# Finding the share of In replaced by Au that gives InSe (R3m) the wanted gap between filled and empty levels

The question was at which share of In replaced by Au the gap between filled and empty levels of InSe (R3m) comes to 0.231 eV, within 0.040 eV. I answered it by calculations with r2SCAN+rVV10 in the unnamed code. Runs are possible only at the following settings: 0, 7.14, 12.5 and 25 %.

At 0 %, the first calculation gave 0.800 eV. With the extreme setting of the first run giving too high a result, every remaining candidate lay on a single side of it. Of these, 7.14 % was tried next, and the calculation returned 0.218 eV. As this is within the tolerance, no further runs were needed. The search took two runs in total. If one interpolates between the runs, a value of exactly 0.231 eV corresponds to about 6.98 %.